This search looks for the biaxial strain in the (0001) plane at which the mean nearest-neighbour distance of ZrHf2CN (R3m) comes to 2.223 Å, within 0.001 Å. Each run uses SCAN in VASP. Only the values -1.5, -1, -0.5 and 0 % can be sampled in the calculations.

At 0 %, the first run gives 2.226 Å.

The last value was too high. It is known that stretching a crystal usually moves its atoms apart. This points to −1 % as the next setting. The run gave 2.219 Å.

From a straight line through the last two points, the target lies at about −0.43 %. The run at −0.5 % gives 2.223 Å.

This result lies close enough to the target of 2.223 Å. The search stops after three runs.